The goal here is to find, among 11 crystals that contain niobium, one with a density of states near the Fermi level of 1.375 states/eV per atom, within 0.050 states/eV per atom. Candidates were calculated one after another with LDA in SIESTA 5.4.2.

The mean nearest-neighbour distance of each candidate is known from earlier calculations and listed below.

| candidate | structure | mean nearest-neighbour distance (Å) |
|---|---|---|
| NbW3 | Cu3Au type | 2.839 |
| HfNbCo4Si4 | Cmmm | 2.313 |
| NbIr | Pmma | 2.730 |
| NbPt2Te2Se4 | C2/m | 2.586 |
| Sr2NbPbO6 | P4/mmm | 2.189 |
| KNbCdWO6 | F-43m | 2.104 |
| HfNbW2Mo2 | Imm2 | 2.764 |
| Nb6AlSb | Pm-3 | 2.610 |
| TiNbN2 | P4/mmm | 2.138 |
| Nb6AlAs | Pm-3 | 2.619 |
| MgNb3 | Pm-3n | 2.675 |

Within crystals that contain niobium, the mean nearest-neighbour distance and the density of states near the Fermi level have mostly risen together in earlier results: a larger mean nearest-neighbour distance, a higher density of states near the Fermi level. That helps decide where to look.

The search begins with Nb6AlAs, which gives 1.181 states/eV per atom.

Below the target, so the search turns to a larger mean nearest-neighbour distance. For NbIr, with a mean nearest-neighbour distance of 2.730 Å, the result is 0.948 states/eV per atom.

The result for NbIr moved away from the target, against the rule of thumb, so the mean nearest-neighbour distance is not all that matters. The search continues. Since the value is too low, the next candidate should have a larger mean nearest-neighbour distance. That is NbW3, at 2.839 Å, and it yields 1.393 states/eV per atom.

That matches the target of 1.375 states/eV per atom, and the search ends with this crystal.